Adjusting the biaxial strain in its plane until Bi2Te2Se (single layer) has the required electron affinity

Goal: find the biaxial strain in its plane at which Bi2Te2Se (single layer) has an electron affinity of 4.50 eV (±0.03 eV). All runs used HSE06@PBE in GPAW. The crystal structures used here were relaxed with PBEsol first. Runs are only available at -2, -1, 0, +1 and +2 %.

I started at 0 % and got 4.30 eV. That is too low, and one run doesn't tell which way to go, so I tried −2 %: 3.94 eV. A straight line through the last two runs reaches the target at about +1.1 %. The nearest available setting is +1 %, which gives 4.48 eV. Close enough to 4.50 eV, so that ends the search after three runs.

For reference, here are all the runs in the order they were made.

```
strain (%)  electron affinity (eV)
0                             4.30
−2                            3.94
1                             4.48
```